### Pressure as a handle on the band gap of LiNbO3 (R-3c)

The question is at which pressure the band gap of LiNbO3 (R-3c) reaches 2.61 eV, within 0.01 eV. I answered it with PBEsol calculations in Quantum ESPRESSO 7.5. Only 0, 2.5, 5 and 10 GPa are available as settings for the runs, so intermediate values can't be checked directly.

First run: 0 GPa, giving 2.55 eV. That first value was too low, and because it came from the setting at the edge of the range, there's just one direction left to try. 2.5 GPa came next and gave 2.61 eV. That sits within the tolerance of the target, so no further runs are needed. Total: two runs.